As (Pm-3m): pressure against volume per atom

For As (Pm-3m), the pressure depends on the volume per atom. This search finds the volume per atom that gives a pressure of 3.4 GPa, within 0.5 GPa. The calculations are done with HSE06 in VASP. The available settings are limited to 18.578, 18.973, 20.159 and 20.443 Å³.

At 18.973 Å³, the first run gives 2.1 GPa.

The current value is too low. It is known that a smaller volume means a higher pressure. The search therefore moves to 18.578 Å³, which gives 4.5 GPa. The search ends without a match. The settings 18.578 Å³ and 18.973 Å³ are adjacent, and their results bracket the target of 3.4 GPa. Neither is close enough. The nearest result is 4.5 GPa, from 18.578 Å³. Interpolating linearly between them gives about 18.76 Å³.